## Locating a crystal with a specified bulk modulus among crystals of four elements

The aim is to find, among 8 crystals of four elements, one with a bulk modulus of 49.6 GPa within 5.0 GPa. Candidates are calculated one by one using PET-OMat-S in UPET.

The candidates and their volume per atom, as found in earlier calculations, are as follows.

```
candidate    structure  volume per atom (Å³)
CdAg2SnSe4        Aem2                  29.4
Sr2AgPtAs2       P-6m2                  24.9
Hf2Si2PI          P4mm                  19.5
AlGa5As3P3        Pmm2                  22.2
Hg3SnTe2S2      P4/mmm                  26.6
Al3CuPtRh3        P4mm                  13.6
Al4Ga3As2N5        R3m                  14.1
Y4Sc3AlN8         P2/m                  12.8
```

The search draws on a trend seen in earlier results for crystals of four elements, where a larger volume per atom mostly comes with a lower bulk modulus. The first candidate is Sr2AgPtAs2, with a calculated bulk modulus of 58.9 GPa. As the value exceeds the target, a crystal with a larger volume per atom is chosen next. This is Hg3SnTe2S2, at 26.6 Å³, and the result is 47.7 GPa. With this result inside the tolerance, the crystal sought has been found.